This section asks what share of Pt replaced by Au brings the lattice parameter c of TiPt8 (I4/mmm) to 3.922 Å. A tolerance of 0.001 Å applies, and the calculations use PET-MAD-S 1.6 in UPET. The accessible settings are limited to 0, 4.17, 6.25 and 12.5 %.

A first run at 6.25 % gives 3.917 Å. The value so far falls short of the target. To find the direction, a second run is made at 0 %, which gives 3.908 Å. Drawing a straight line through the two latest points places the target near 9.7 %. The run is made at 12.5 %, the nearest available setting, and gives 3.922 Å. With this value the target is reached within the tolerance. The search is complete.